Goal: a maximum zone-centre phonon frequency without LO shift of 377.1 cm⁻¹, within 20.0 cm⁻¹, among 15 crystals that contain gallium. One candidate per run, calculated with SevenNet-0 in SevenNet. Earlier calculations give the volume per atom of each candidate:

| candidate | volume per atom (Å³) |
|---|---|
| AlGaS3 (C2/m) | 19.29 |
| Ga7Sb2P5 (R3m) | 22.92 |
| ScGaHgO4 (R3m) | 13.01 |
| Ga2CuPSe2 (I-4m2) | 21.93 |
| ScAl4GaN6 (P3m1) | 11.43 |
| LiGaSn2O6 (R3) | 11.38 |
| AlGa2PN2 (I-4m2) | 14.19 |
| GdY3Ga4O12 (Pm) | 11.47 |
| Ga5AsP4 (I-4m2) | 21.34 |
| YGa2InN4 (P-42m) | 14.46 |
| K2GaCuCl6 (Fm-3m) | 24.22 |
| Sc2Al2GaAs5 (Imm2) | 25.39 |
| Al3GaSe6 (Cm) | 22.89 |
| GaAlAs2 (R3m) | 23.64 |
| YAlGaN3 (P2_1) | 13.09 |

Among crystals that contain gallium, earlier results show that a larger volume per atom mostly goes with a lower maximum zone-centre phonon frequency without LO shift. This guides the choice of candidates.

GaAlAs2 comes first and gives 293.2 cm⁻¹. This is too low, so the next candidate has a smaller volume per atom: Ga5AsP4, with 21.34 Å³. It gives 326.0 cm⁻¹. The linear estimate from the last two results is a volume per atom of about 17.76 Å³. The closest candidate left is AlGaS3, at 19.29 Å³, which gives 366.8 cm⁻¹. With this crystal the target 377.1 cm⁻¹ is met, and the search ends after three runs.